Calculations with UPET at the PET-OMat-S level are applied to 14 iodine-doped crystals that contain selenium, one at a time, to find a crystal whose substitution energy is 1.948 eV within 0.100 eV.

The table below lists the distance to the site's neighbours of each candidate, taken from earlier calculations.

```
candidate,crystal structure,defect,mean distance to neighbours (Å)
Cd4Hg2Se5S,P3m1,"I-doped, cell of 36 atoms",3.08
YSe,I4/mmm,"I-doped, −2.4% biaxial strain in the (001) plane, cell of 32 atoms",3.00
Cd5Te2SeS2,R3m,"I-doped, cell of 30 atoms",3.13
CuBSe2,I-42d,"I-doped, cell of 32 atoms",2.46
LaSe,rock salt,"I-doped, cell of 32 atoms",3.20
MgHgTeSe,R3m,"I-doped, cell of 32 atoms",3.10
Mg2Cd3Se5,I-4m2,"I-doped, cell of 50 atoms",3.04
Mg2SeS,P-4m2,"I-doped, cell of 32 atoms",2.90
GaSe,–,"I-doped, sheet, cell of 36 atoms",2.83
GaCuSeS,Cc,"I-doped, +0.75% biaxial strain in the (001) plane, cell of 32 atoms",2.76
Cd3Hg3Te4Se2,Cm,"I-doped, cell of 24 atoms",3.17
Bi2Sb2As2Te7Se2,–,"I-doped, sheet, cell of 30 atoms",3.30
ScSe,I4/mmm,"I-doped, −1.6% biaxial strain in the (001) plane, cell of 32 atoms",2.95
Nb4VSe8,P6_3/mmc,"I-doped, cell of 26 atoms",2.77
```

Among iodine-doped crystals that contain selenium, earlier results indicate that a larger distance to the site's neighbours mostly goes together with a lower substitution energy, which served as a guide in selecting the next candidate.

1. Beginning with I-doped Bi2Sb2As2Te7Se2, one obtains a substitution energy of 0.106 eV.
2. Too low a result leads next to I-doped Mg2SeS, whose distance to the site's neighbours of 2.90 Å is smaller, and the calculation gives 1.451 eV.
3. A straight line through the last two results puts the target at a distance to the site's neighbours of about 2.75 Å. Of the remaining candidates, I-doped GaCuSeS comes nearest with 2.76 Å, and it gives 1.422 eV.
4. Contrary to the guiding rule, the result for I-doped GaCuSeS lies further from the target, so factors other than the distance to the site's neighbours also play a part. As the result falls short of the target, the search turns to a crystal with a smaller distance to the site's neighbours, namely I-doped CuBSe2 (2.46 Å), and obtains 2.001 eV.

This crystal is therefore the one that was sought, and the search ended there.